### Tuning the pressure of CdIn2Te4 (I-4) by isotropic strain

We determine the isotropic strain for which the pressure of CdIn2Te4 (I-4) comes to -1.54 GPa, within 0.07 GPa, by a sequence of calculations with PBEsol in the unnamed plane-wave code. At settings other than +0.75, +1.5, +2.25 and +3 %, no runs could be done.

A first run is made at +1.5 %. It gives -1.03 GPa. The current result is too high, and compressing the lattice raises the pressure. This fixes the side on which the next setting is chosen. At +3 % the calculation gives -1.77 GPa. By a linear estimate based on the last two runs, the target lies at about +2.53 %. The next run is therefore at +2.25 %, with the result -1.42 GPa. The settings +2.25 % and +3 % are adjacent, and the target of -1.54 GPa lies between their results, but neither result falls within the tolerance. The closer of the two is +2.25 %, with -1.42 GPa. Linear interpolation between them reaches the target at about +2.51 %.